We calculate the density of 9 crystals that contain chlorine one after another, with PBE+D3(BJ) in VASP, until one lands within 0.10 g/cm³ of 3.09 g/cm³. The mean atomic mass of every candidate is already known:

```json
[
  {"candidate": "AlAuNCl (R3m)", "mean atomic mass (u)": 68.4},
  {"candidate": "LiVNCl (P-6m2)", "mean atomic mass (u)": 26.8},
  {"candidate": "ZnCd2Cl6 (C2/m)", "mean atomic mass (u)": 55.9},
  {"candidate": "TaSbCl (P3m1)", "mean atomic mass (u)": 112.7},
  {"candidate": "InSbI3Cl3 (P3)", "mean atomic mass (u)": 90.5},
  {"candidate": "CaCdCl4 (P2/m)", "mean atomic mass (u)": 49.0},
  {"candidate": "ZrSnN2Cl2 (Pmm2)", "mean atomic mass (u)": 51.5},
  {"candidate": "MgCl2 (Pmma)", "mean atomic mass (u)": 31.7},
  {"candidate": "ZnCdCl4 (C2/m)", "mean atomic mass (u)": 53.3}
]
```

Earlier results for crystals that contain chlorine show a trend: the mean atomic masses and densities mostly rise together. This trend steers the choice of the next candidate.

For ZnCd2Cl6, the first candidate, the calculation gives 3.91 g/cm³. The value is too high. Next comes CaCdCl4, with a lower mean atomic mass of 49.0 u, and it gives 3.12 g/cm³. This crystal is the one the search looks for, and the search ends after two runs.